## Finding the share of Cl replaced by H that gives NaCl (rock salt) a chosen maximum zone-centre vibration frequency

For NaCl (rock salt), which share of Cl replaced by H gives a maximum zone-centre vibration frequency of 675 cm⁻¹? Within 30 cm⁻¹ is close enough. Calculations with PBE in Quantum ESPRESSO 7.5 will tell. Only a fixed set of settings is allowed: 0, 25, 75 and 100 %.

Run one, at 100 %, returns 840 cm⁻¹. Starting at an extreme setting gave a value that was too high. Only one direction is now open. The next run uses 25 % and returns 427 cm⁻¹. From the last two runs, a linear estimate gives roughly 70 %. The closest setting we can use is 75 %. There the value is 656 cm⁻¹. That lies within the tolerance. The search is complete after three runs.